Mean nearest-neighbour distance of Ba2Cu2SbP (P-6m2) as a function of biaxial strain in the (0001) plane

The aim here is to find the biaxial strain in the (0001) plane at which Ba2Cu2SbP (P-6m2) has a mean nearest-neighbour distance of 2.7820 Å, give or take 0.0030 Å. Each run uses PET-OMAD-S in UPET. For this, the options are 0, +1, +2 and +3 %, with nothing outside that list.

Run one is at +1 % and comes out at 2.8011 Å.

The value so far is too high. Since stretching a crystal usually moves its atoms apart, the next run uses 0 %, which gives 2.7829 Å. This result is within tolerance, and the search is done.